Using PBE in CP2K, we search for the biaxial strain in the (001) plane at which the density of InN (rock salt) comes to 8.28 g/cm³, allowing a deviation of 0.01 g/cm³. The setting must come from the list -2.25, -1.5, -0.75 and 0 %, as these are the only values at which a run is possible.

The first run, at 0 %, gives 8.09 g/cm³. So far the value is too low. Given that stretching a crystal usually lowers its density, the search turns to -0.75 %, where the calculation yields 8.16 g/cm³. A straight line through the last two runs reaches the target at about -2.04 %. The nearest available setting is -2.25 %, and it gives 8.29 g/cm³. This meets the target 8.28 g/cm³ within the tolerance and ends the search after three runs.

For reference, the next table gathers all of these runs in the sequence in which they were performed.

| strain (%) | density (g/cm³) |
|---|---|
| 0 | 8.09 |
| -0.75 | 8.16 |
| -2.25 | 8.29 |